We look for the strain along [0001] under uniaxial stress at which CoPdO2 (R-3m) has a mean nearest-neighbour distance of 1.932 Å, within 0.001 Å, using r2SCAN in the unnamed code. Only the settings -2, -1, 0, +1 and +2 % are available for runs.

Our first run is at 0 %. It yields 1.919 Å.

Because stretching a crystal usually moves its atoms apart, a value that is too low calls for +2 % next. This run gives 1.932 Å.

At +2 %, the result of 1.932 Å meets the target of 1.932 Å, after two runs.